Among 11 crystals of space group C2/m, one with a volume per atom of 16.318 Å³, within 0.200 Å³, is sought. Calculations use HSE06 in VASP, for one candidate at a time. Each candidate is listed below with its known mean atomic mass.

```
candidate  mean atomic mass (u)
ZrHf2TiO8                    52
Li2LaAlO4                    30
BaBiO3                       79
LaAlAg2O4                    56
LaScAu2O4                    80
Ca2HgC3N6                    33
SnPb5Te6                    160
Ca2LaRuO6                    42
LaGaAu2O4                    83
LaYSi2O7                     36
LaInAu2O4                    89
```

The choice follows a trend seen in earlier results for crystals of space group C2/m. Those with a higher mean atomic mass mostly have a larger volume per atom.

First comes SnPb5Te6. Its result is 34.160 Å³.

This is too high. So a crystal with a lower mean atomic mass is next: ZrHf2TiO8, with a mean atomic mass of 52 u. It gives 11.930 Å³.

From the last two results, a linear estimate gives a mean atomic mass of about 73 u. Among the remaining crystals, BaBiO3 is nearest, at 79 u. The calculation gives 16.434 Å³.

BaBiO3 gives 16.434 Å³, which meets the target of 16.318 Å³.